Among 12 crystals of three elements, we look for a formation energy of −2.19 eV/atom with a tolerance of 0.10 eV/atom. The formation energy of each candidate is calculated with PBEsol in Quantum ESPRESSO 7.5, one at a time. The following table gives the mean nearest-neighbour distance of the candidates, taken from earlier calculations.

```
candidate              mean nearest-neighbour distance (Å)
PbTiO3 (P4mm)                                       1.9909
MgZnO2 (Pmc2_1)                                     1.9663
ZrVN (P4/nmm)                                       2.0879
NaSrSb (half-Heusler)                               3.2742
GaFe3N (Pm-3m)                                      1.9890
TiBiO3 (R-3c)                                       2.0851
Cd2PbS3 (Cmmm)                                      2.6152
Ag2SiF6 (Fm-3m)                                     1.9294
Mn2FeNi (P4/mmm)                                    2.4316
TaNbO5 (Cmcm)                                       1.9039
GeCO4 (P1)                                          1.4811
Ni2BrN (P-6m2)                                      2.2026
```

For crystals of three elements, earlier results give a useful rule: when the mean nearest-neighbour distance is larger, the formation energy is mostly higher too. The choice below follows this rule.

1. The first calculation is for PbTiO3 and gives −2.39 eV/atom.
2. The value is short of the target, so a crystal with a larger mean nearest-neighbour distance comes next. For TiBiO3, with 2.0851 Å, the result is −2.11 eV/atom.

So the answer is TiBiO3, with −2.11 eV/atom, found after two runs.